The band gap across crystals of space group C2 and the search for a target value

Which of 10 crystals of space group C2 has a band gap of 1.39 eV, within 0.20 eV? The band gap is calculated for one candidate at a time with r2SCAN in VASP. Prior to these calculations, the structures were relaxed with PBE. The mean atomic mass of each candidate is already known and is listed below.

```
candidate      mean atomic mass (u)
HfSi4Ge2SnO16                  33.8
ScTaGePb3                     153.4
LuScSi2O7                      35.3
LaTa2AlSe8                     96.6
HfSi2GeO8                      36.3
MgHg3Ge2Se8                   100.2
Ti4Si7Ge                       38.4
CsCrP2Se7                      72.7
Bi2AsPO8                       54.3
SiO2                           20.0
```

Earlier results for crystals of space group C2 show a tendency for the band gap to be smaller when the mean atomic mass is higher. This is used to guide the selection.

1. Starting with Bi2AsPO8, we obtain a band gap of 3.82 eV.
2. Since the result is too high, the next candidate should have a higher mean atomic mass. We choose MgHg3Ge2Se8, with 100.2 u, and obtain 0.83 eV.
3. A linear estimate from the last two results places the target near a mean atomic mass of 91.6 u. The closest remaining candidate is LaTa2AlSe8 (96.6 u), which yields 0.46 eV.
4. With LaTa2AlSe8, the value moves away from the target rather than toward it, showing that the mean atomic mass is not the only factor. The search goes on. With the result below the target, we continue with CsCrP2Se7, whose mean atomic mass is lower at 72.7 u. It gives 1.37 eV.

With this result, the crystal sought has been found, after four runs in total.